### Strain along [111] under uniaxial stress as a control parameter for the density of BaPtP (P2_13)

The aim here is to find the strain along [111] under uniaxial stress at which the density of BaPtP (P2_13) equals 8.65 g/cm³ to within 0.01 g/cm³. The calculations use PET-OMAD-S as implemented in UPET. Calculations are available only at -3, -1.5, 0, +1.5 and +3 %.

A first calculation at 0 % yields 8.75 g/cm³. So far the value is too high. It is known that stretching a crystal usually lowers its density. The next run accordingly used +3 % and obtained 8.66 g/cm³. This satisfies the tolerance around the target 8.65 g/cm³, and the search concludes after two runs.